**Crystals that contain yttrium: matching a target maximum zone-centre phonon frequency without LO shift**

Which of 16 crystals that contain yttrium has a maximum zone-centre phonon frequency without LO shift of 771.40 cm⁻¹, within 20.00 cm⁻¹? Each candidate is calculated in turn. The calculations use r2SCAN in VASP. The mean nearest-neighbour distance of every candidate is known from earlier calculations. It is listed below.

```
candidate             mean nearest-neighbour distance (Å)
YTaO4 (P-4m2)                                       2.098
YScIn2N4 (P2/m)                                     2.320
YSc4N5 (I4/m)                                       2.230
YGaN2 (P3m1)                                        2.026
YSc2N3 (P-3m1)                                      2.307
YIn4N5 (C2/m)                                       2.306
YPdSn (half-Heusler)                                2.865
YAl3 (P6_3/mmc)                                     2.820
YPdBi (half-Heusler)                                2.897
YAlO3 (R-3c)                                        1.959
YSc2BN4 (Pmmm)                                      2.095
YSi2 (P6/mmm)                                       2.595
YGa2N3 (Immm)                                       2.129
Y2ScGaN4 (P4mm)                                     2.160
YAs (rock salt)                                     2.913
CaY (CsCl type)                                     3.613
```

Among crystals that contain yttrium, a larger mean nearest-neighbour distance mostly goes with a lower maximum zone-centre phonon frequency without LO shift. Earlier results show this. The choice of candidate follows from it. A first calculation for YSc4N5 gives 576.34 cm⁻¹. That is too low. The next candidate has a smaller mean nearest-neighbour distance. It is YGaN2, with a mean nearest-neighbour distance of 2.026 Å. It gives 645.63 cm⁻¹. The result is below the target. So a crystal with a smaller mean nearest-neighbour distance comes next: YAlO3, at 1.959 Å. It yields 783.01 cm⁻¹. That is the crystal looked for. No further candidates are needed.